**A target minimum optical phonon frequency among crystals that contain bismuth**

Target: a minimum optical phonon frequency of 24.5 cm⁻¹, within 2.0 cm⁻¹. Candidates: 12 crystals that contain bismuth. Each is calculated in turn with PET-OMat-S, using UPET 0.3.1.

The bulk modulus of each candidate is known from earlier calculations and listed below.

| candidate | bulk modulus (GPa) |
|---|---|
| LuFeBi2O6 (R3) | 96.3 |
| In7Au4Bi (Amm2) | 47.4 |
| Rb2Bi3 (Fmmm) | 17.8 |
| AlGaBiP (Pmm2) | 52.6 |
| Al5BiSb4 (R3m) | 46.2 |
| Bi3Sb (Pm) | 47.6 |
| GaCu2BiSe4 (I-4) | 53.4 |
| GeBi2Te2Se2 (R-3m) | 48.9 |
| VCrBi2 (P-3m1) | 71.6 |
| CaMg2Bi2 (P-3m1) | 34.5 |
| In4BiSb2P (Pmm2) | 38.6 |
| Li2BiSbS6 (R-3) | 21.8 |

Earlier results for crystals that contain bismuth show that those with a higher bulk modulus mostly have a higher minimum optical phonon frequency. This guides the choice.

GeBi2Te2Se2 is calculated first and gives 33.1 cm⁻¹.

The value exceeds the target, so the choice moves to a lower bulk modulus. In4BiSb2P (38.6 GPa) gives 26.2 cm⁻¹.

This matches the target of 24.5 cm⁻¹, so this crystal is the one sought. The search ends after two runs.